Calculations with r2SCAN+D3(BJ), performed in VASP, were used to establish at which pressure the change in volume per atom of AlB3N4 (Imm2) came to -9.0 % within a tolerance of 0.4 %. The calculations were restricted to 1.5, 3, 4.5 and 6 GPa, and no other settings were available.

The first run, at 6 GPa, gave -11.1 %. Because the opening run sat at an extreme of the range and its result fell short of the target, the search continued from the one side left open. Setting 3 GPa was tried next and yielded -6.8 %. A linear estimate put the target at approximately 4.5 GPa. The closest setting that could be used was 4.5 GPa, where the result was -9.1 %. This met the target of -9.0 % within the tolerance, and no further runs were made.